Among 9 crystals of space group Cmmm that contain fluorine, we searched for one with a maximum atomic spin moment of 3.0 μB to within 0.1 μB. Each candidate was calculated in turn with PBEsol as implemented in Quantum ESPRESSO.

Previous calculations give the mean nearest-neighbour distance of all candidates. They are summarised in the table that follows.

| candidate | mean nearest-neighbour distance (Å) |
|---|---|
| MgCoF4 | 1.9951 |
| MnNF | 1.9033 |
| FeNiF4 | 1.9970 |
| MnZnCl2F2 | 2.2046 |
| MgFeF4 | 1.9941 |
| MnCrN2F2 | 1.8851 |
| NaCoF4 | 1.9521 |
| CrNF | 1.9038 |
| FeCuF4 | 1.9935 |

The search is guided by a trend seen in earlier results for crystals of space group Cmmm that contain fluorine. In these, a larger mean nearest-neighbour distance is mostly accompanied by a larger maximum atomic spin moment. The first calculation, for MnNF, gave 2.8 μB. To raise the result, the next candidate needed a larger mean nearest-neighbour distance. NaCoF4, with 1.9521 Å, gave 2.9 μB. The target was reached with NaCoF4, at 2.9 μB.